This section describes a search for the strain along [010] under uniaxial stress that brings the band gap of GeSn3O8 (Immm) to 0.329 eV, within 0.005 eV. All runs use PBEsol in SIESTA. All calculations were performed on structures that had been relaxed beforehand with PBE. The set of admissible settings is restricted to -1.5, -0.75, 0, +0.75 and +1.5 %.

At 0 %, the starting point, the calculation returns 0.354 eV. This is too high. Since a single run does not show in which direction to move, a second run is made at +1.5 %, giving 0.308 eV. On a linear estimate from the last two runs, the target lies near +0.82 %. The closest setting available is +0.75 %, and the result there is 0.330 eV. This result is within the tolerance, and the search ends after three runs.